# Searching crystals that contain silicon for a target Young's modulus

The search covers 10 crystals that contain silicon and looks for a Young's modulus of 126.5 GPa ± 5.0 GPa. Each candidate gets its own SevenNet-0 calculation in SevenNet.

From earlier calculations, the candidates have the following volumes per atom:

| candidate | structure | volume per atom (Å³) |
|---|---|---|
| MgSiO3 | Ibam | 14.386 |
| Ni2Pt2SiGe3 | Pm | 14.903 |
| MnAlSi | P4/nmm | 13.895 |
| ZrCo6Si3Ge3 | P-6m2 | 12.792 |
| ZrHfTiNbSi4 | Pm | 16.391 |
| Cu2HgSiTe3S | Cm | 26.456 |
| ZrNbSi2O8 | I-4m2 | 11.125 |
| In2SiGeO7 | Cm | 12.930 |
| SiSn2CO8 | Cmmm | 11.625 |
| SiSn | Imm2 | 27.284 |

For crystals that contain silicon, earlier results link a larger volume per atom to a lower Young's modulus in most cases. The search uses this to pick candidates. The first calculation treats MgSiO3 and yields 89.8 GPa. The result stays under the target. The next candidate, ZrNbSi2O8, has a smaller volume per atom (11.125 Å³) and gives 200.7 GPa. From a straight line through the last two points, the target falls at a volume per atom of about 13.307 Å³. We take In2SiGeO7 (12.930 Å³), the nearest one left, and get 128.8 GPa. That is within the tolerance, so this crystal is the one sought. The search stops here.